We look for the biaxial strain in the (010) plane that brings the mean nearest-neighbour distance of WMo3S8 (Imm2) to 2.393 Å, within 0.001 Å, using r2SCAN+D3(BJ) calculations in VASP. The accessible settings are limited to -2, -1, 0, +1 and +2 %.

At 0 % the first run gives 2.400 Å. So far the value is too high, and stretching a crystal usually moves its atoms apart. Hence the next run uses -2 %. Result: 2.387 Å. Drawing a straight line through the last two results puts the target near -1.1 %. The run at -1 %, the nearest setting, gives 2.393 Å. This lies within the tolerance of the target, so no further run is needed. Total: three runs.